Finding the right strain along [0001] under uniaxial stress for a chosen density in Cd2AsCl (P3m1)

The question here is which strain along [0001] under uniaxial stress brings the density of Cd2AsCl (P3m1) to 4.857 g/cm³, within 0.006 g/cm³. We answer it with PBEsol calculations in VASP. The choice is limited to the settings that can actually be calculated, namely -2, -1, 0, +1 and +2 %.

The search opens at -2 %, with a result of 4.904 g/cm³. Physics gives a clear hint here, since stretching a crystal usually lowers its density. As the value so far is too high, the next step is -1 %, which yields 4.872 g/cm³. The value is heading toward the target but falls short, so we push on to +1 %, which gives 4.808 g/cm³. The target sits between what -1 % and +1 % gave, so the next run goes in between, at 0 %, and yields 4.840 g/cm³. No setting hits the target. The target of 4.857 g/cm³ lies between the results for -1 % and 0 %, two neighbouring settings, yet neither comes within the tolerance. The closest is -1 %, at 4.872 g/cm³. A straight line between the two results would reach the target at about -0.5 %.